The task is to find the share of Bi replaced by As that brings the lattice parameter c of Bi4Te3 (C2/m) to 13.1053 Å, within 0.0600 Å. Each run is a calculation with SG4 in VASP. Runs are possible at 0, 37.5, 62.5, 75 and 100 %, and at no other setting.

At 62.5 %, the starting point, the value is 13.3559 Å.
So far the value is too high. To learn which way to go, we calculate at 75 % as well. This gives 13.1312 Å.
The result is close enough to 13.1053 Å. The search is complete after two runs.